Which of 8 crystals that contain cadmium has a band gap of 2.881 eV, within 0.090 eV? The band gap is calculated with PBEsol in GPAW, one candidate at a time. The geometries come from a prior relaxation with LDA. Already available is the mean atomic mass of every candidate, as shown below.

| candidate | structure | mean atomic mass (u) |
|---|---|---|
| MgZn3Cd2Se6 | P31m | 76.59 |
| CaCdSi2O6 | C2/c | 30.47 |
| Zn3CdSe3S | R3m | 72.19 |
| CdHg3Te4 | Pm-3m | 153.07 |
| Mg3CdSe3S | R3m | 56.79 |
| ZnCd3Te2Se2 | Cmm2 | 101.97 |
| ZnCdF4 | Cmmm | 42.30 |
| Cd2SeS | P3m1 | 83.96 |

The search draws on a trend seen earlier for crystals that contain cadmium: a higher mean atomic mass mostly comes with a smaller band gap.

The first candidate is ZnCd3Te2Se2, with a band gap of 0.551 eV. That is too low, so a crystal with a lower mean atomic mass comes next: CaCdSi2O6, with a mean atomic mass of 30.47 u. It gives 3.629 eV. The last two results, on a straight line, place the target near a mean atomic mass of 47.85 u. We take ZnCdF4, the closest of the rest at 42.30 u, and obtain 2.844 eV. This value matches the target of 2.881 eV within the tolerance, so the search ends with this crystal.